For Ti3Nb3Al2C4 (P3m1), runs with PET-OMAD-S in UPET 0.3.1 search for the biaxial strain in the (0001) plane that brings the volume per atom to 13.012 Å³, within 0.010 Å³. Sampling is restricted to 0, +0.5, +1 and +1.5 %, with nothing in between.

With +0.5 % as the starting point, the value is 12.851 Å³.

It is known that stretching a crystal usually gives it more volume. With the current value too low, that points to +1.5 %, and the run there gives 13.017 Å³.

The target of 13.012 Å³ is met within the tolerance, and the search is complete after two runs.